## Search for the biaxial strain in the (0001) plane at which La2LuYO6 (P3m1) reaches a target band gap

This section describes a search for the biaxial strain in the (0001) plane that brings the band gap of La2LuYO6 (P3m1) to 3.69 eV, with a tolerance of 0.01 eV. All runs use r2SCAN in GPAW 26.7.0. The geometries are those obtained from an earlier relaxation with PBEsol. The available settings are limited to -3, -2, -1 and 0 %, and no runs are possible at other values.

The first run is made at 0 % and gives 3.86 eV. The first run was made at the extreme setting of the range, and the value obtained there was too high. Only settings on one side remain, so −1 % is run next. It gives 3.83 eV. Since the last change brought the value closer but not yet to the target, a run at −2 %, beyond the previous setting, is carried out and yields 3.77 eV. From a linear estimate based on the last two results, the target is expected near −3.3 %. The closest setting that can be used is −3 %, where 3.69 eV is obtained. With this result inside the tolerance, the search is complete after four runs.

All runs described above are listed in the table below in the order in which they were carried out.

| strain (%) | band gap (eV) |
|---|---|
| 0 | 3.86 |
| −1 | 3.83 |
| −2 | 3.77 |
| −3 | 3.69 |